The share of Cd replaced by Zn that gives BaCd (CsCl type) a chosen lattice parameter c

The question here is at which share of Cd replaced by Zn the lattice parameter c of BaCd (CsCl type) reaches 7.030 Å, within 0.020 Å. It is answered with LDA calculations in Quantum ESPRESSO. For this question the available runs cover 0, 33.3, 66.7 and 100 % only.

The search begins at 33.3 %, where the result is 6.978 Å. The result is below what is sought. To learn which way the setting should change, a second calculation is done at 100 %, which gives 6.762 Å. Moving in that direction took the value further from the target, so the next run is made at 0 %, in the opposite direction, and gives 7.063 Å. Although 0 % and 33.3 % are adjacent settings whose results enclose the target of 7.030 Å, neither falls within the tolerance, so the search finds no match. Of the two, 0 % comes closest at 7.063 Å. A linear interpolation between them suggests the target would be reached near 13 %.